## Searching crystals of space group Cm that contain phosphorus for a wanted maximum zone-centre phonon frequency without LO shift

Goal: among 12 crystals of space group Cm that contain phosphorus, one with a maximum zone-centre phonon frequency without LO shift of 429.16 cm⁻¹, within 3.00 cm⁻¹. I run PET-OMAD-S+D3(BJ) in UPET on the candidates one after the other. Earlier calculations give the following bulk moduli for the candidates:

| candidate | bulk modulus (GPa) |
|---|---|
| Al6SbAsP4 | 79 |
| Al4SbAsP2 | 73 |
| Al5GaSb2P4 | 73 |
| Al4Ga2AsP5 | 84 |
| ScGa2In3P6 | 72 |
| Al5InP6 | 84 |
| AlGa7As5P3 | 75 |
| Ga6SbAsP4 | 75 |
| Al5GaP4N2 | 107 |
| Ga5SbAs2P2 | 71 |
| Al5GaAs2P4 | 82 |
| Al4GaP5 | 87 |

From what I have seen before for crystals of space group Cm that contain phosphorus, the bulk modulus and the maximum zone-centre phonon frequency without LO shift tend to rise together. I pick candidates on that basis. For Al6SbAsP4, the first candidate, the result is 448.35 cm⁻¹. Too high. I moved to AlGa7As5P3, whose bulk modulus is lower (75 GPa), and got 429.40 cm⁻¹. That matches 429.16 cm⁻¹ within tolerance, so I have my crystal.